# Selecting among crystals that contain selenium a crystal with a chosen mean nearest-neighbour distance

In this example we ask which of 11 crystals that contain selenium has a mean nearest-neighbour distance of 3.021 Å, within 0.009 Å. The mean nearest-neighbour distance is calculated for one candidate at a time, using rev-vdW-DF2 in VASP. The table below gives the mean atomic mass of each candidate, which is known in advance.

<table>
<tr><th>candidate</th><th>structure</th><th>mean atomic mass (u)</th></tr>
<tr><td>ZrWSeS3</td><td>P3m1</td><td>75</td></tr>
<tr><td>ZnPbSeS</td><td>P-6m2</td><td>96</td></tr>
<tr><td>TiTaTe3Se</td><td>P3m1</td><td>115</td></tr>
<tr><td>ReMoSe4</td><td>P-6m2</td><td>100</td></tr>
<tr><td>V3SnSe8</td><td>P-3m1</td><td>75</td></tr>
<tr><td>NbWSe4</td><td>P-6m2</td><td>99</td></tr>
<tr><td>HfPtSe2S2</td><td>P3m1</td><td>99</td></tr>
<tr><td>MoPbSe4</td><td>P3m1</td><td>103</td></tr>
<tr><td>PtWSnSe6</td><td>P3m1</td><td>108</td></tr>
<tr><td>Ge4TeSeS2</td><td>Pmm2</td><td>70</td></tr>
<tr><td>SnPb4Se4S</td><td>I4mm</td><td>130</td></tr>
</table>

To choose among the candidates, we can draw on earlier results for crystals that contain selenium. In these, crystals with a higher mean atomic mass mostly have a larger mean nearest-neighbour distance.

For the first run we choose V3SnSe8, and obtain 2.538 Å.

Since the value is too low, the next candidate should have a higher mean atomic mass. We take SnPb4Se4S (130 u) and find 3.016 Å.

This is the crystal we were looking for, and the search ends here after two runs.